# Pressure as a means to set the lattice parameter a of RbScHf2O6 (Amm2)

The question is at which pressure the lattice parameter a of RbScHf2O6 (Amm2) reaches 8.0714 Å, within 0.0050 Å. Calculations with r2SCAN in VASP answer it. The available runs are limited to 0, 2.5, 5 and 7.5 GPa.

Starting at 0 GPa, the value is 8.1444 Å. The next run uses 2.5 GPa and gives 8.1159 Å. This choice follows from the last result, which was too high, and from the fact that pressure usually shortens the lattice parameters. A straight line through the last two runs reaches the target at about 6.4 GPa. The nearest setting available is 7.5 GPa. It gives 8.0607 Å. The runs at 2.5 GPa and 7.5 GPa lie on either side of the target. The next one is at 5 GPa, between them. The result is 8.0878 Å. Neither 5 GPa nor 7.5 GPa reaches 8.0714 Å within the tolerance, though the target lies between their results. These two settings are neighbours, so no setting fits. Of the two, 7.5 GPa is closer, with 8.0607 Å. A straight line through both results meets the target near 6.5 GPa.